Which of 13 crystals of space group P-1 has a volume per atom of 15.98 Å³, within 0.50 Å³? Runs with r2SCAN in the unnamed plane-wave code test one candidate at a time.

Each candidate's mean atomic mass is already available:

```
candidate   mean atomic mass (u)
RuP3                          48
ZrGe2SnO8                     40
Li4SeSO8                      19
ZrTa8Nb                      163
Zn2CuAs2O8                    36
NaLi3PbO4                     35
Na4Ag5P3                      60
MgSn3O4                       56
CuPbAsO4                      59
CaCuAuSn2                    108
Ta2NbWO8                      64
Al2SiO5                       20
Ta2NbVSe8                     95
```

The choice uses a trend seen before in crystals of space group P-1. Crystals of this kind with a higher mean atomic mass mostly have a larger volume per atom. Run 1 is for ZrGe2SnO8. It gives 10.00 Å³. This is too low. The next choice is Ta2NbVSe8, whose mean atomic mass is higher, at 95 u. It gives 22.20 Å³. A linear estimate places the target near a mean atomic mass of 67 u. The next candidate is Ta2NbWO8 (64 u), the closest of those remaining, with a result of 11.56 Å³. Result: no match found. The target was 15.98 Å³. The search rule and the completed runs place the expected mean atomic mass between 64 u and 95 u. None of the remaining candidates falls in that interval. Closest value: 11.56 Å³, for Ta2NbWO8.